Search over biaxial strain in the (001) plane for a set volume per atom in ZrTiSi3Ge (C2)

For ZrTiSi3Ge (C2), at which biaxial strain in the (001) plane does the volume per atom come to 15.330 Å³ within 0.050 Å³? This is settled by PET-OMat-S calculations in UPET 0.3.1. Runs can only be done at -3, -2, -1 and 0 %. Nothing in between is available.

Starting at 0 %, the result is 15.998 Å³. Current result too high. Physically, stretching a crystal usually gives it more volume. That points towards −2 %, which returns 15.479 Å³. The last two runs, joined by a straight line, point to roughly −2.6 %. Running at −3 %, the nearest available, gives 15.226 Å³. No setting hits the target. −3 % and −2 % are neighbours and 15.330 Å³ lies between their results, but neither is within the tolerance. Closest is −3 % at 15.226 Å³. A straight line between the two reaches 15.330 Å³ at about −2.6 %.